We look among 8 crystals of space group Imm2 for one with a transverse speed of sound of 2.764 km/s, to within 0.070 km/s. Each candidate is calculated separately with MACE-MPA-0 in MACE 0.3.16.

For each candidate we already have the mean nearest-neighbour distance from previous calculations, as listed here:

```
candidate,mean nearest-neighbour distance (Å)
CoNi2Ru2Si10,2.361
ZrHfVN3,2.012
Na2In2SeO3,2.265
Ta3WN4,2.193
Ga2B3P5,2.064
Fe3CoB4,1.948
Mn2CdSe2S,2.511
Ge3Sn3N8,2.011
```

In earlier results for crystals of space group Imm2, candidates with a larger mean nearest-neighbour distance mostly showed a lower transverse speed of sound. That trend guides the selection here.

1. The calculation for Mn2CdSe2S, our first candidate, returns 1.694 km/s.
2. Too low. We move to a crystal with a smaller mean nearest-neighbour distance, namely Na2In2SeO3 (2.265 Å), which gives 1.995 km/s.
3. That is below the target, so the next candidate should have a smaller mean nearest-neighbour distance: Ga2B3P5, whose mean nearest-neighbour distance is 2.064 Å. It gives 3.809 km/s.
4. According to a straight line through the two most recent results, the target corresponds to a mean nearest-neighbour distance of about 2.180 Å. The candidate closest to this value is Ta3WN4, with 2.193 Å, and it produces 2.869 km/s.

Result of the search: no match. The values computed so far, read against the search rule, place the required mean nearest-neighbour distance between 2.193 Å and 2.265 Å. None of the candidates we have not yet tried lies in that range. The value for Ta3WN4, 2.869 km/s, was the closest.